The question here is at which biaxial strain in the (001) plane the volume per atom of HfTiPb2O6 (P4mm) reaches 13.194 Å³, within 0.010 Å³. I answer it with calculations using PBEsol in CP2K 2026.2. Runs are possible only at the following settings: -2, -1, 0, +1 and +2 %.

The first run, at -1 %, gives 13.223 Å³. The value so far is too high. Since stretching a crystal usually gives it more volume, the next run moves to -2 %, which gives 13.195 Å³. This lies within the tolerance of the target, so the search ends here.